Target for this search: an electron affinity of 3.94 eV, within 0.10 eV, among 12 single layers. Candidates are calculated in turn with PBE+D3 in Quantum ESPRESSO.

Listed here is band gap for the candidates, as found in earlier calculations.

```
candidate  band gap (eV)
AlB3N4              4.06
CdGeCl6             2.54
BN                  4.61
SnS2                1.56
In2S3               1.11
HgGeCl6             2.35
InTe                1.46
AlBN2               3.33
CdBr2               3.25
MgCl2               6.01
CdCl2               3.93
GeS2                1.40
```

For single layers, earlier results indicate that electron affinity mostly falls where band gap is larger. The search uses this to pick candidates.

The first candidate is BN, with an electron affinity of 1.21 eV.

Since the result is too low, HgGeCl6 is chosen next for its smaller band gap of 2.35 eV, and it gives 5.19 eV.

From the last two results, a straight line points to a band gap of about 3.06 eV. Closest to that is CdBr2, with 3.25 eV, which gives 3.94 eV.

Here the result is within the tolerance around the target 3.94 eV, so this is the crystal sought.